## Setting the Debye temperature of ZnSe (wurtzite) through the choice of share of Zn replaced by Mg

Using UPET with PET-OMAD-S, we change the share of Zn replaced by Mg for ZnSe (wurtzite) until its Debye temperature lies within 3 K of 274 K. The available settings are 0, 25, 50, 75 and 100 %, and no others.

Starting point: 75 %, giving 229 K. Too low. With a single point the direction is unknown, so we try 25 %, which gives 251 K. Right direction, too small a step. The next run is further on, at 0 %, and gives 275 K. That meets the target 274 K within the tolerance. Search complete after three runs.